### Control of the lattice parameter a of TiAg3 (P6_3/mmc) by share of Ag replaced by Al

We sought the share of Ag replaced by Al at which the lattice parameter a of TiAg3 (P6_3/mmc) reaches 5.89 Å, within 0.01 Å, using PET-OMat-S calculations in UPET. Runs can be performed at 0, 33.3, 83.3 and 100 %, and at no other setting.

The starting point was 83.3 %, which gave 5.61 Å. The value was too low, but one run cannot show the direction. We therefore ran a second calculation at 100 % and obtained 5.59 Å. Since the last step led away from the target, the next run was placed at 33.3 % in the opposite direction. It yielded 5.83 Å. A further step in the same direction, to 0 %, gave 5.89 Å. The target of 5.89 Å was met at 0 %, with 5.89 Å, after four runs.

The table below lists all runs described above in the order in which they were performed.

\begin{tabular}{lr}
\hline
share replaced (\%) & a (Å) \\
\hline
83.3 & 5.61 \\
100 & 5.59 \\
33.3 & 5.83 \\
0 & 5.89 \\
\hline
\end{tabular}